### Search among films that contain aluminium for a wanted ionisation energy

Aim: among 13 films that contain aluminium, find one with an ionisation energy of 4.827 eV, within 0.070 eV. Candidates are calculated one by one with PBE+D3 in GPAW 26.7.0. All structures had been relaxed with PBE prior to the calculations. Earlier calculations give the following band gap for the candidates.

```json
[
  {"candidate": "AlGa2As2N(010)", "crystal structure": "Imm2", "film": "7.7 Å", "band gap (eV)": 0.2},
  {"candidate": "AlB3N4(11-20)", "crystal structure": "P3m1", "film": "6.8 Å", "band gap (eV)": 2.2},
  {"candidate": "Al2O3(0001)", "crystal structure": "R-3c", "film": "13.1 Å", "band gap (eV)": 4.8},
  {"candidate": "AlInSbP(11-20)", "crystal structure": "P3m1", "film": "6.4 Å", "band gap (eV)": 0.4},
  {"candidate": "Al6As5P(010)", "crystal structure": "Cm", "film": "6.0 Å", "band gap (eV)": 0.4},
  {"candidate": "AlN(10-10)", "crystal structure": "P6_3/mmc", "film": "8.6 Å", "band gap (eV)": 1.7},
  {"candidate": "Al2PN(11-20)", "crystal structure": "P3m1", "film": "7.0 Å", "band gap (eV)": 1.5},
  {"candidate": "AlH3(11-20)", "crystal structure": "R-3c", "film": "11.2 Å", "band gap (eV)": 1.7},
  {"candidate": "AlGaSbP(11-20)", "crystal structure": "R3m", "film": "6.2 Å", "band gap (eV)": 0.2},
  {"candidate": "AlGaO3(0001)", "crystal structure": "R-3", "film": "4.5 Å", "band gap (eV)": 2.7},
  {"candidate": "Al2SbAs(11-20)", "crystal structure": "R3m", "film": "8.5 Å", "band gap (eV)": 1.0},
  {"candidate": "AlGaSbAs(11-20)", "crystal structure": "P3m1", "film": "6.3 Å", "band gap (eV)": 0.6},
  {"candidate": "Al5GaN6(10-10)", "crystal structure": "P31m", "film": "14.1 Å", "band gap (eV)": 2.9}
]
```

Guide for the search: in films that contain aluminium, earlier results pair a larger band gap mostly with a higher ionisation energy. For Al2SbAs(11-20), calculated first, the result is 4.912 eV. The result is too high. The next candidate is AlGaSbAs(11-20), with a smaller band gap of 0.6 eV. It gives 4.922 eV. The result for AlGaSbAs(11-20) moved away from the target, against the rule of thumb. The band gap is not all that counts. Since the value is above the target, AlInSbP(11-20) follows, with its smaller band gap of 0.4 eV. It gives 4.803 eV. That matches the target within tolerance. The search ends with this crystal.